The aim is to find the biaxial strain in the (001) plane at which TiNiSi (Pnma) has a strain normal to the plane of 1.416 % to within 0.100 %. Each run is a PBE calculation in VASP 6.6.1. Only -2, -1, +1 and +2 % can be used as settings for the runs.

The search begins at -1 %, with a result of 0.698 %.

The value so far is too low. Since a crystal that is stretched in a plane usually gets thinner across it, the next run uses -2 %, which gives 1.433 %.

This meets the target within the tolerance, which ends the search.